Target: mean nearest-neighbour distance of 2.53 Å (tolerance 0.04 Å). Candidates: 12 crystals of three elements. Method: PBEsol, VASP 6.6.1, one candidate per run.

Mean atomic mass of the candidates, known in advance:

| candidate | mean atomic mass (u) |
|---|---|
| ZrTiC2 (P6_3mc) | 40.8 |
| Zn2RhRu (Heusler) | 83.7 |
| EuNbO3 (cubic perovskite) | 58.6 |
| Ga3As2N (P3m1) | 62.2 |
| KSnI3 (cubic perovskite) | 107.7 |
| In5Sb4As (R3m) | 113.6 |
| Zn2CdSn (F-43m) | 90.5 |
| FePd2Ir (Heusler) | 115.2 |
| TaSiAs (P3_212) | 94.7 |
| B8PN7 (P3m1) | 13.5 |
| TaVN2 (P321) | 65.0 |
| MgHg2Te3 (P3m1) | 134.7 |

Trend used for selection, valid for crystals of three elements: a higher mean atomic mass usually goes with a larger mean nearest-neighbour distance, according to earlier results. The first candidate is In5Sb4As. Its mean nearest-neighbour distance is 2.76 Å. Above target. A candidate with a lower mean atomic mass is taken: TaSiAs, mean atomic mass = 94.7 u, giving 2.64 Å. Linear estimate from the last two results: mean atomic mass ≈ 77.4 u. Nearest remaining candidate: Zn2RhRu (83.7 u), result 2.58 Å. A straight line through the last two results puts the target at a mean atomic mass of about 74.5 u. Of the candidates left, TaVN2 comes nearest, at 65.0 u, and it gives 2.00 Å. The search ended without a match. Based on the results so far and the rule that guided the search, the wanted crystal should have a mean atomic mass between 65.0 u and 83.7 u. None of the untried candidates lies in that range. The closest result was that of Zn2RhRu, at 2.58 Å.